# Searching elemental crystals for a target net spin moment per atom

The task is to find, among 9 elemental crystals, the one with a net spin moment per atom of 1.7 μB within 0.2 μB. Calculations with PBEsol in VASP 6.6.1 treat the candidates one by one. For each candidate, the volume per atom is already known from earlier calculations:

```
candidate    volume per atom (Å³)
Tb (hcp)                     29.1
Fe (P4_132)                  10.8
Sm (hcp)                     34.4
Ti (Pm-3n)                   16.6
Gd (hcp)                     31.3
Co (Cmcm)                    10.9
Dy (hcp)                     30.2
Gd (fcc)                     30.4
Er (fcc)                     30.3
```

The search relies on a trend from earlier results for elemental crystals: where the volume per atom is larger, the net spin moment per atom is mostly larger as well.

1. The first result, for Gd (hcp), is 7.6 μB.
2. Since the value lies above the target, the search picks Co, whose volume per atom of 10.9 Å³ is smaller. It gives 1.6 μB.

With this match, the search concludes after two runs.